For SnPb2Se2S (Immm), the transverse strain is to be brought to 0.208 %, within 0.050 %, by varying the strain along [100] under uniaxial stress. Calculations with PBEsol in GPAW supply the values. Runs can be performed at -1.5, -0.75, +0.75 and +1.5 % and at no other settings.

A first calculation at +1.5 % yields -0.485 %.

The current result is too low, and a crystal that is stretched in one direction usually shrinks across it. This points to -0.75 % as the next setting. The run there gives 0.242 %.

The target was 0.208 %. This result is within the tolerance, so no further run is needed.